# TiAl (WC type): setting the volume per atom by biaxial strain in the (0001) plane

For TiAl (WC type), we search for the biaxial strain in the (0001) plane that gives a volume per atom of 15.536 Å³, with a tolerance of 0.040 Å³. The calculations use LDA in SIESTA 5.4.2. Runs can only be done at the following settings: -3, -2, -1 and 0 %.

The first run, at 0 %, gives 15.775 Å³. It helps to remember that stretching a crystal usually gives it more volume. Our value is too high, so −2 % is the next setting on the right side, and it gives 15.304 Å³. Fitting a straight line to the last two points gives about −1.0 %. The closest setting we can use is −1 %, with a result of 15.542 Å³. This is within the tolerance of the target, so the search stops here.